**Notes on pressure and the target effective electron mass of CaMg2HgO4 (R3m)**

Goal for CaMg2HgO4 (R3m): find the pressure that gives an effective electron mass of 0.455 mₑ, to within 0.005 mₑ. Runs are done in the unnamed code at the r2SCAN+D3(BJ) level. Before these calculations, all structures had been relaxed using PBE+D3(BJ). Runs can be done only at 0, 5, 10, 15 and 20 GPa.

Run 1, at 0 GPa, yields 0.428 mₑ. With the first run at the end of the range and the result too low, the search can only go one way. 10 GPa comes next and gives 0.475 mₑ. On a linear estimate the target lies at about 5.7 GPa. The closest setting that can be run is 5 GPa: 0.452 mₑ. That is within the tolerance of the target, so the search stops here.